The goal is a crystal with a mean nearest-neighbour distance of 2.53 Å, within 0.02 Å. The candidates are 9 crystals that contain iron. We compute them one after another with SevenNet-0 in SevenNet.

Each candidate is listed with its known mean atomic mass.

```
candidate,mean atomic mass (u)
BaFeCO2 (P4/mmm),47
BaFe2P2 (I4/mmm),62
FeCl3 (ReO3 type),41
Mg2FeH6 (Fm-3m),12
FePd6Sb (P4/mmm),102
FeSnF4 (Cmmm),42
FeNi2Pt (Pmm2),92
NbFe6Si6 (P6/mmm),46
Fe2PdPt (I4/mmm),103
```

In earlier results for crystals that contain iron, a higher mean atomic mass usually accompanies a larger mean nearest-neighbour distance. Candidates are chosen with this in mind.

The search begins with BaFe2P2. Its mean nearest-neighbour distance is 2.43 Å.

The value lies below the target, so we move to a higher mean atomic mass. FeNi2Pt has 92 u and gives 2.52 Å.

It matches 2.53 Å within the tolerance. The search ends after two runs.